Identification of a crystal with the required surface energy among films with (001) faces that contain chlorine

The search covers 10 films with (001) faces that contain chlorine, with a target surface energy of 0.11 J/m² and a tolerance of 0.01 J/m². Calculations are made with PBEsol in Quantum ESPRESSO 7.5, one candidate at a time. Earlier calculations give the following values of mean nearest-neighbour distance for the candidates.

| candidate | crystal structure | film | mean nearest-neighbour distance (Å) |
|---|---|---|---|
| CaCl2(001) | Pnnm | 4.1 Å | 2.5986 |
| Na5Br2Cl3(001) | C2/m | 12.8 Å | 2.7637 |
| AgCl(001) | rock salt | 5.4 Å | 2.6617 |
| Hg2P3Cl(001) | C2/c | 3.7 Å | 2.3558 |
| CsCl(001) | rock salt | 3.4 Å | 3.4447 |
| NaCl(001) | rock salt | 14.0 Å | 2.7841 |
| KCl(001) | rock salt | 9.4 Å | 3.0998 |
| LiCl(001) | rock salt | 12.8 Å | 2.4842 |
| BaCl2(001) | Pnma | 18.7 Å | 3.0506 |
| BiSeCl(001) | Pnma | 11.2 Å | 2.7979 |

In choosing among the candidates, use is made of the observation that, for films with (001) faces that contain chlorine, a larger mean nearest-neighbour distance mostly goes with a lower surface energy. For KCl(001), the first candidate, the surface energy comes out as 0.13 J/m². This is too high, so a crystal with a larger mean nearest-neighbour distance is taken next: CsCl(001), with 3.4447 Å. It gives 0.11 J/m². This crystal is therefore the one that was sought, and the search ends.